To find out which strain along [11-20] under uniaxial stress gives GaAlN2 (P3m1) a band gap of 2.932 eV, within 0.004 eV, we carry out a series of PBEsol calculations in Quantum ESPRESSO. These calculations start from structures previously relaxed with LDA. Calculations are available only at the following settings: -2.25, -1.5, -0.75 and 0 %.

The first run, at 0 %, gives 2.984 eV. Starting at the limit of the range, the first run gave too high a value. The remaining settings all lie on one side of it. Of these, −1.5 % comes next. Its run gives 2.934 eV. With that, the target is met within the tolerance, and the search ends.